# Identification of a crystal with a given band gap among crystals that contain zinc

The target is a band gap of 2.429 eV, with a tolerance of 0.090 eV, and the candidates are 11 crystals that contain zinc. Their band gap is calculated individually with LDA in SIESTA. All calculations use structures relaxed beforehand with PBE. For all candidates the mean atomic mass is available in advance. It is listed below.

```
candidate             mean atomic mass (u)
Mg3ZnCd2Hg2Se8 (Cm)                   87.3
ZnCdSeS (P3m1)                        72.2
ZnGa2O4 (spinel)                      38.4
Zn2SiGeN4 (P2_1)                      35.9
ZnCd2SeS2 (P3m1)                      72.2
Li4Mg2ZnCdAg8 (P2/m)                  69.8
YZnAsO (P4/nmm)                       61.3
Zn2Hg3Te3Se2 (R3m)                   127.3
MgZnCdHgSe4 (Aem2)                    89.8
Li3Zn3Cr2 (P4mm)                      40.1
ZnGeO3 (R-3)                          37.2
```

For crystals that contain zinc, previous calculations indicate that the band gap is mostly smaller where the mean atomic mass is higher. The candidates are selected on this basis.

ZnCd2SeS2 is calculated first and gives 0.537 eV.

Being below the target, the result points to a crystal with a lower mean atomic mass. For Zn2SiGeN4, with 35.9 u, the calculation gives 2.473 eV.

The crystal thus meets the target of 2.429 eV, and no further candidate is examined.